The target for Si4Ge7Sn (Cm) is a lattice parameter c of 9.530 Å, within 0.006 Å. The setting to find is the share of Si replaced by P, and PBE calculations in GPAW are used for it. The choice is limited to 0, 8.33, 12.5 and 25 %. Settings in between can't be run.

We start at 0 % and get 9.657 Å. We started at the end of the range, and the result came out too high. That leaves settings on one side only. Next is 8.33 %, which gives 9.625 Å. Closer, but not there yet. We continue to 12.5 % and get 9.579 Å. That step went the right way but not far enough, so the next run is further on, at 25 %. It gives 9.534 Å. Close enough to the target of 9.530 Å. The search ends after four runs.